Here the question was which of 10 crystals of four elements reaches a formation energy of -3.5940 eV/atom, to within 0.1000 eV/atom. The candidates were done one after another with SCAN in VASP 6.6.1.

Earlier calculations give the volume per atom for every candidate, listed here:

\begin{tabular}{lr}
\hline
candidate & volume per atom (Å³) \\
\hline
LaScAl2O6 (P-3m1) & 11.8 \\
Ag6SbAsO8 (P23) & 14.8 \\
AlGaInP3 (P3m1) & 22.0 \\
Hf3Al2W3C4 (P3m1) & 13.2 \\
Sn4Pb2Se5S (Cm) & 28.0 \\
Zr2CdHgS6 (R32) & 22.5 \\
In4BAsP4 (Imm2) & 22.8 \\
Sr2HfTiO6 (P4/mmm) & 12.9 \\
AlGa2In3P6 (P31m) & 22.8 \\
SrCaTi2O6 (Fm-3m) & 11.7 \\
\hline
\end{tabular}

For crystals of four elements, earlier results suggest a trend: the volume per atom and the formation energy tend to rise together, so those with a larger volume per atom mostly have a higher formation energy. This guides which one to pick.

The search begins with Hf3Al2W3C4. Its formation energy is -0.4908 eV/atom. This is more than the target, which points toward a smaller volume per atom. SrCaTi2O6, with 11.7 Å³, gives -3.5081 eV/atom. This crystal is the answer, since its result is within the tolerance of the target.